For MnCo7 (P4/mmm), the biaxial strain in the (001) plane giving a maximum atomic spin moment of 1.648 μB, within 0.003 μB, is located through PBEsol calculations in VASP. Only the following settings are available for runs: -2.4, -1.2, 0, +1.2 and +2.4 %.

Run 1 is at 0 %: 1.658 μB.

The value is above target. To find the direction, the next run is at +1.2 %: 1.665 μB.

The last two runs, joined by a straight line, meet the target at roughly −1.7 %. The next run is at −1.2 %: 1.650 μB.

This is close enough to 1.648 μB. The search is complete.

All runs are collected in the following table in the order of execution.

| strain (%) | max. spin moment of an atom (μB) |
|---|---|
| 0 | 1.658 |
| 1.2 | 1.665 |
| −1.2 | 1.650 |